The search runs over 11 films that contain iron. The target maximum atomic spin moment is 2.88 μB, within 0.03 μB. One candidate at a time gets a revPBE calculation in SIESTA 5.4.2. The structures were relaxed beforehand. That was done with PBEsol.

First, the known values. Earlier calculations give each candidate's density of states near the Fermi level, as listed here.

```
candidate          crystal structure                     film  DOS within 0.2 eV of the Fermi level (states/eV per atom)
FePd3(111)                Cu3Au type                    8.8 Å                                                        0.8
Fe2Co3Ni3(111)                     –   8 Å, Co at the surface                                                        0.9
FeCoNi(100)                     I4mm                    4.9 Å                                                        1.2
SrFe2O3(100)                    Cmmm                    5.8 Å                                                        0.6
Fe3Pt(111)                Cu3Au type                    8.5 Å                                                        1.1
Mn6Fe9Pt5(111)                     –  11 Å, Mn at the surface                                                        1.1
Fe2Ni3Pt3(111)                     –   8 Å, Pt at the surface                                                        0.7
Fe3Ni(111)                Cu3Au type                    8.1 Å                                                        1.1
Mg3Fe3Br2F10(100)                  –  10 Å, Br at the surface                                                        0.6
Fe2CoPd(110)                  P4/mmm                    3.8 Å                                                        0.9
FeNi3(111)                         –   8 Å, Ni at the surface                                                        0.8
```

We can lean on earlier results for films that contain iron. In those, the maximum atomic spin moment is mostly smaller where the density of states near the Fermi level is higher. So we pick candidates with that in mind. Take Mg3Fe3Br2F10(100) first. It gives 3.62 μB. That is too high. So we want a crystal whose density of states near the Fermi level is higher. We take Fe3Pt(111), with a density of states near the Fermi level of 1.1 states/eV per atom. It gives 2.90 μB. This is close enough to 2.88 μB. So this crystal is the one we wanted.